Which strain along [100] under uniaxial stress gives W2TeS3 (Pmc2_1) a minimum direct gap of 1.213 eV? We accept any result within 0.005 eV. To find out, we run PBE calculations in PySCF 2.15.1. The crystal structures were relaxed before these calculations. This was done with another method, PBE+D3(BJ). Only the following settings can be chosen for a run: -3.6, -2.4, -1.2 and 0 %.

Let us start with -2.4 %. The result is 1.157 eV. The result is below the target. We do not yet know the direction to move. We try -3.6 % and get 1.115 eV. The last two runs define a straight line. That line hits the target near -0.8 %. We run at -1.2 %, the nearest setting, and obtain 1.203 eV. The last step went the right way. It did not go far enough. So we continue to 0 %, which gives 1.226 eV. Between -1.2 % and 0 % there are no more settings to try. The target of 1.213 eV sits between their two results. Both results fall outside the tolerance. We report -1.2 % as the closest, with 1.203 eV. A straight line through both results meets the target near -0.7 %.

Here are all the runs from this text, one per row, in the order they were made.

```
strain (%),minimum direct gap (eV)
-2.4,1.157
-3.6,1.115
-1.2,1.203
0,1.226
```